We look for the crystal among 12 crystals that contain hafnium whose formation energy is −1.99 eV/atom, within 0.08 eV/atom, and calculate the formation energy of one candidate at a time with PET-MAD-S 1.6 in UPET 0.3.1. Earlier calculations supply the volume per atom for all candidates, and the table below lists them.

| candidate | structure | volume per atom (Å³) |
|---|---|---|
| Hf2Al4C5 | R-3m | 11.80 |
| HfTi | Pmm2 | 19.86 |
| ZrHfSe4 | Cmmm | 26.14 |
| ZrHfTi2N4 | Pmm2 | 10.67 |
| Hf2TiMoN2 | Amm2 | 13.66 |
| HfTaV4 | R-3m | 15.62 |
| ZrHf2Nb2N5 | Imm2 | 11.46 |
| HfTiN2 | P-3m1 | 10.60 |
| Zr3HfN4 | R-3m | 12.04 |
| Hf4TiC2N3 | R3m | 11.59 |
| HfTiN2 | R3m | 13.31 |
| Zr2HfPb3S9 | Cmmm | 25.22 |

Earlier results indicate that, within crystals that contain hafnium, the formation energy is mostly higher where the volume per atom is larger. This trend guides the selection. A calculation for HfTi, the first candidate, yields 0.01 eV/atom. That is too high, so the next candidate has a smaller volume per atom: HfTiN2 (P-3m1), at 10.60 Å³. It gives −1.93 eV/atom. This crystal is the one the search looks for, so the search ends.